The question is at which share of Ga replaced by Al the maximum zone-centre vibration frequency of GaSb (zinc blende) reaches 261.4 cm⁻¹, within 4.0 cm⁻¹. Calculations with SevenNet-l3i5 in SevenNet answer it. Calculations are available only at 0, 25, 50, 75 and 100 %, so the answer must be chosen from these settings.

At 0 %, the starting point, the result is 175.2 cm⁻¹.

The value from the first run, made at a limiting setting, falls below the target. The search therefore continues on the only side left, where 25 % gives 259.4 cm⁻¹.

With this result inside the tolerance, the search stops.